For ZrRu (CsCl type), we search for the biaxial strain in the (001) plane that gives a maximum zone-centre phonon frequency without LO shift of 187.1 cm⁻¹, within 1.0 cm⁻¹, using LDA as implemented in VASP. We compute this quantity only at -1.2, 0, +1.2 and +2.4 %.

We start at 0 % and obtain 194.2 cm⁻¹. Being too high, this result needs a second run to indicate the direction. At +2.4 %, we obtain 179.2 cm⁻¹. A linear estimate from the last two runs puts the target near +1.1 %, so we run at +1.2 %, the closest available setting, and obtain 187.2 cm⁻¹. With this value inside the tolerance around the target of 187.1 cm⁻¹, the search concludes.